The task is to find, among 12 crystals of space group Pmmm, a crystal with a formation energy of -0.6797 eV/atom, give or take 0.0600 eV/atom. We compute the candidates one by one with PBE in GPAW 26.7.0. Each candidate's mean atomic mass is given here:

| candidate | mean atomic mass (u) |
|---|---|
| CdSb | 117.1 |
| ZrTiNb2Si4 | 54.7 |
| TiSi2SnO8 | 29.2 |
| TiCoCu2 | 58.5 |
| Fe3Mo3Ge2 | 75.1 |
| Fe2Co3Ag3 | 76.5 |
| ScTaB4 | 44.9 |
| RuWO4 | 58.2 |
| Sn2Pb2N3F3 | 75.1 |
| LiLaGeP2 | 56.1 |
| Ti3NbSi2Ge2 | 54.7 |
| GaNi2Cu2Ag3 | 79.7 |

In crystals of space group Pmmm, a higher formation energy mostly goes with a higher mean atomic mass, according to earlier results. This guides the search. The search begins with RuWO4. The result is -1.4660 eV/atom. Since the result is too low, the next candidate has a higher mean atomic mass: GaNi2Cu2Ag3, at 79.7 u, giving 0.0370 eV/atom. The value is above the target. We move to a lower mean atomic mass and try TiCoCu2 (58.5 u), which gives -0.0187 eV/atom. No crystal was found. The wanted mean atomic mass should fall between 58.2 u and 58.5 u, going by the results and the rule behind the search. None of the remaining candidates falls there. TiCoCu2 came closest, with -0.0187 eV/atom. The target was -0.6797 eV/atom.